## Searching over biaxial strain in the (001) plane for a target static permittivity in LiF (rock salt)

For LiF (rock salt), we look for the biaxial strain in the (001) plane that gives a static permittivity of 10.63 (within 0.05). Calculations with PBE in VASP will tell us. Keep in mind that we cannot pick any setting we like. Runs exist for -0.5, 0, +0.5 and +1 % and nothing else.

First try: 0 %. This gives 10.28. That is too low. One run does not tell us which way to go. So we make a second run, at +0.5 %. It gives 10.64. That is within the tolerance, so the search ends.